The search covers 8 crystals that contain germanium. Target: a band gap of 5.320 eV, within 0.100 eV. Each candidate is calculated in turn, with HSE06 in VASP. The geometries are PBE-relaxed. The mean atomic mass of all candidates is already at hand:

| candidate | mean atomic mass (u) |
|---|---|
| GeSnO4 (P2/c) | 43 |
| ScGeSbTe4 (I-4m2) | 107 |
| Ti2GeO6 (C222) | 29 |
| Zr2HfGeS8 (P-4m2) | 58 |
| Si2Ge (P-3m1) | 43 |
| Ge2Sn4Te5Se (P3m1) | 111 |
| Si2Ge3Sn (Imm2) | 65 |
| Sc2GeTe3Se (Imm2) | 89 |

Among crystals that contain germanium, a higher mean atomic mass mostly goes with a smaller band gap. Earlier results show this. The choice of candidate follows it.

The first candidate is GeSnO4. Its band gap comes out at 2.952 eV.

Too low. Ti2GeO6, with a lower mean atomic mass of 29 u, comes next. It yields 5.302 eV.

This is the crystal sought. The search ends after two runs.